To find out which biaxial strain in the (0001) plane gives WSe2 (P6_3/mmc) an effective electron mass of 0.381 mₑ, within 0.004 mₑ, we carry out a series of GLLB-SC calculations in GPAW. These calculations start from structures previously relaxed with PBE+D3(BJ). Calculations are available only at the following settings: -3, -2, -1 and 0 %.

The search opens with a run at 0 %, which gives 0.463 mₑ. Starting at the limit of the range, the first run gave too high a value. The remaining settings all lie on one side of it. Of these, −1 % comes next. Its run gives 0.433 mₑ. Following a straight line through the previous two results leads to about −2.7 %, so the next run is at −3 %. It gives 0.382 mₑ. This is within the tolerance, so the search ends here after three runs.

The following table gathers the runs described in this section, arranged in the order in which they were performed.

```
strain (%)  electron mass (mₑ)
0                        0.463
−1                       0.433
−3                       0.382
```